## Selection from crystals of space group P-6m2 that contain nitrogen by density

Target: a density of 9.17 g/cm³ within 0.20 g/cm³, among 8 crystals of space group P-6m2 that contain nitrogen. Each candidate was calculated individually with PET-MAD-S 1.6 using UPET 0.3.1.

Each candidate is listed below with its mean atomic mass, which was available before the search.

```
candidate  mean atomic mass (u)
Ti2W3N5                      72
HfRuN2                       77
ZrNb5N6                      53
HfNb5N6                      61
Ta2MoN3                      83
Nb4AlSiN2                    57
Nb2Mo3N5                     54
Al2CuSiN4                    25
```

Among crystals of space group P-6m2 that contain nitrogen, a higher mean atomic mass has mostly gone with a higher density in earlier results, and the selection was made accordingly.

The calculation for Ti2W3N5, taken first, yields 12.00 g/cm³.

The result is too high. The next candidate, Nb2Mo3N5, has a lower mean atomic mass (54 u) and gives 8.67 g/cm³.

Connecting the last two results by a straight line gives a mean atomic mass of about 57 u for the target. The next candidate, Nb4AlSiN2 (57 u), gives 6.89 g/cm³.

Against the rule of thumb, Nb4AlSiN2 lies further from the target. Other factors than the mean atomic mass evidently matter. The search continues. Since the value falls short of the target, HfNb5N6 was taken next because of its higher mean atomic mass of 61 u. The result is 9.29 g/cm³.

With this result within the tolerance, the search is complete. It required four runs.